Target: volume per atom of MnHg (CsCl type) equal to 17.703 Å³ ± 0.070 Å³, varying the biaxial strain in the (111) plane. Method: MACE-MPA-0, run in MACE. Only the settings -3, -1.5, 0, +1.5 and +3 % can be computed.

A first calculation at +3 % returns 19.073 Å³.

The setting 0 % is chosen next, since the value so far is too high and stretching a crystal usually gives it more volume. The calculation at 0 % gives 18.286 Å³.

The previous step did not go far enough, so the setting is moved on in the same direction, to -3 %. This gives 17.675 Å³.

The tolerance is met, and no further runs are needed. The search took three runs.